Which of 8 crystals that contain lithium has a formation energy of −2.3014 eV/atom, within 0.0800 eV/atom? We calculated the formation energy for one candidate at a time with optB88-vdW in SIESTA. For each candidate, the mean nearest-neighbour distance from earlier calculations is as follows:

| candidate | mean nearest-neighbour distance (Å) |
|---|---|
| LiMgPtSn (F-43m) | 2.824 |
| LiGaO2 (P4_12_12) | 1.890 |
| LiLaH2F2 (R3m) | 2.092 |
| LiLu4InS8 (F-43m) | 2.554 |
| LiLaZn4Ge4 (P4mm) | 2.650 |
| LiMgAgSn (F-43m) | 2.926 |
| LiCl (rock salt) | 2.573 |
| LiLuH2F2 (R3m) | 2.180 |

Going by earlier results for crystals that contain lithium, candidates with a larger mean nearest-neighbour distance should mostly have a higher formation energy, so the choice is made on that basis. We began with LiMgPtSn, which gives −0.6689 eV/atom. The value is too high, so the next candidate, LiLaH2F2, has a smaller mean nearest-neighbour distance (2.092 Å). It yields −2.2538 eV/atom. That identifies the crystal sought, and no further candidates are needed.